Strain along [11-20] under uniaxial stress needed for a given volume per atom of CdS (wurtzite)

Which strain along [11-20] under uniaxial stress gives CdS (wurtzite) a volume per atom of 24.351 Å³, within 0.008 Å³? Runs with WC in SIESTA 5.4.2 are used to find it. Runs are available only at -2.4, -1.6, -0.8 and 0 %.

The first setting is -1.6 %. It gives 24.411 Å³. So far the result is too high. Because stretching a crystal usually gives it more volume, the search moved to -2.4 %. That run gave 24.354 Å³. No further runs are needed. The tolerance is met.